For Cs2LiAsI6 (P4/mmm), the density should come to 4.68 g/cm³, within 0.01 g/cm³, and the task is to find the biaxial strain in the (001) plane that does this. Calculations are made with PBEsol in GPAW. For reference, the settings that can be run are 0, +1, +2 and +3 %. Values in between cannot be computed directly.

Starting at 0 %, the calculation gives 4.73 g/cm³. So far the result is too high. It is known that stretching a crystal usually lowers its density. That points to +1 % as the next setting, and it gives 4.68 g/cm³. This lies within the tolerance of the target, so the search ends here.